Target: a volume per atom of 29.870 Å³ for AlIn2Sb2As (P3m1), within 0.070 Å³, to be reached by adjusting the biaxial strain in the (0001) plane. Runs use PBEsol in the unnamed plane-wave code. The settings open to us are limited to -1.6, -0.8, 0, +0.8 and +1.6 %.

A first calculation at +0.8 % yields 30.855 Å³. Stretching a crystal usually gives it more volume. With the current value too high, that points to -0.8 %, which gives 30.177 Å³.

Drawing a straight line through the last two results puts the target near -1.52 %. Next run at -1.6 %, the nearest available, gives 29.840 Å³. Target reached within the tolerance after three runs, so no further runs are needed.